Which of 9 crystals of space group Cmmm that contain oxygen has a minimum direct gap of 2.027 eV, within 0.040 eV? The minimum direct gap is calculated with PBE in VASP, one candidate at a time.

For each candidate, previous calculations provide the mean nearest-neighbour distance, as shown below.

```
candidate   mean nearest-neighbour distance (Å)
NaLaTi2O6                                 2.087
BaSrZr2O6                                 2.244
TaSbO5                                    1.919
ScTaO4                                    2.013
ScNbO4                                    2.008
LuSc2Al3O9                                1.927
La2LuTaO7                                 2.159
Ta2O5                                     1.949
KLiTa2O6                                  2.144
```

Among crystals of space group Cmmm that contain oxygen, a larger mean nearest-neighbour distance has in earlier results mostly gone with a larger minimum direct gap. The search makes use of this. First, KLiTa2O6 is calculated, giving 2.291 eV. The result exceeds the target, so the search turns to a smaller mean nearest-neighbour distance. With ScTaO4, whose mean nearest-neighbour distance is 2.013 Å, the value is 2.558 eV. With ScTaO4, the value moved the wrong way, despite the guide. The mean nearest-neighbour distance does not account for everything, and further candidates are calculated. Since the result is too high, LuSc2Al3O9 is chosen next for its smaller mean nearest-neighbour distance of 1.927 Å. The result is 2.000 eV. This matches the target of 2.027 eV within the tolerance, so the search is complete.